The aim is to find the share of La replaced by Sc at which LaS (rock salt) has a mean nearest-neighbour distance of 2.7445 Å, within 0.0200 Å. Method: SevenNet-l3i5 in SevenNet. The available settings are 0, 33.3, 66.7 and 100 %, and no others can be run.

A run at 66.7 % yields 2.6300 Å. The value is below the target. With one run the direction is unknown, so a second run follows at 0 %. It gives 2.9396 Å. A straight line through the two latest runs points to about 42 %. The run at 33.3 %, closest to it, gives 2.7521 Å. The result lies within the tolerance, so no further run is needed.